The question here is which of 11 films that contain oxygen has an ionisation energy of 10.172 eV, within 0.100 eV. The ionisation energy was calculated with PBE0@PBE in GPAW, for one candidate at a time. The crystal structures used here had been relaxed beforehand with PBE.

From earlier calculations, the band gap of each candidate is known. We list these values here.

```
candidate      crystal structure    film  band gap (eV)
TaNbO5(010)                   Cm   3.9 Å          5.372
HfGeO4(001)               I4_1/a   5.3 Å          5.851
SiO2(0001)                P3_121  12.9 Å          6.347
Si2P2O(010)               Cmc2_1  12.7 Å          2.465
ZnO(110)             zinc blende   9.8 Å          3.434
SiGeN2O(100)                P2_1  14.5 Å          5.119
NaSbO3(10-11)                R-3  18.0 Å          4.183
La2SO2(11-20)              P-3m1   6.1 Å          4.090
ZnSnO3(0001)                 R-3   9.5 Å          4.410
SrCO3(110)                  Pnma   8.4 Å          5.580
LiTaO3(11-20)                R3c   5.2 Å          6.310
```

Among films that contain oxygen, a larger band gap mostly goes with a higher ionisation energy, according to earlier results. This guides which candidate to try next.

Starting with Si2P2O(010), we obtain an ionisation energy of 5.994 eV. The result falls short of the target, which points to a crystal with a larger band gap. For LiTaO3(11-20), with 6.310 eV, the value is 7.899 eV. The value lies below the target. A crystal with a larger band gap is therefore next: SiO2(0001), whose band gap is 6.347 eV. It gives 10.174 eV. This crystal therefore meets the requirement, and no further candidates need to be calculated.